Calculations with PET-OMat-S in UPET were used to find, among 15 crystals of space group C2/m, one whose shear modulus is 45.05 GPa, within 5.00 GPa. One candidate was calculated at a time. For each candidate the mean nearest-neighbour distance was known beforehand from earlier calculations, as shown in the following table.

\begin{tabular}{lr}
\hline
candidate & mean nearest-neighbour distance (Å) \\
\hline
VW2Si6 & 2.5877 \\
Sn6Se5S & 2.9777 \\
Al2NiCu3O6 & 1.8692 \\
Al5Co2Ru3 & 2.5228 \\
Ni7Pd & 2.4812 \\
TaAg5 & 2.8524 \\
ZrNb2Ga9 & 2.7138 \\
Co2Cu & 2.4511 \\
Ta4Co7Ni & 2.5072 \\
Al7Co & 2.6560 \\
Hf3CN2 & 2.2694 \\
ZnGa4Ni & 2.4703 \\
ZrHf3Ti2N6 & 2.2064 \\
CdPb5S6 & 2.8637 \\
AlCuAg & 2.6095 \\
\hline
\end{tabular}

Among crystals of space group C2/m, earlier results indicate that the shear modulus is mostly lower where the mean nearest-neighbour distance is larger. This served as a guide in the search. For Ni7Pd, the first candidate, the shear modulus came out as 84.76 GPa. Too high a result was obtained, and the next candidate, ZrNb2Ga9, was picked for its larger mean nearest-neighbour distance of 2.7138 Å. Its result is 75.52 GPa. To bring the result down, TaAg5 was taken next, as its mean nearest-neighbour distance of 2.8524 Å is larger. It gave 29.55 GPa. The search has been stopped without a match. From the results so far and the rule that guided the search, the wanted crystal should have a mean nearest-neighbour distance between 2.7138 Å and 2.8524 Å, but none of the untried candidates falls in that range. The closest result was that of TaAg5, with 29.55 GPa.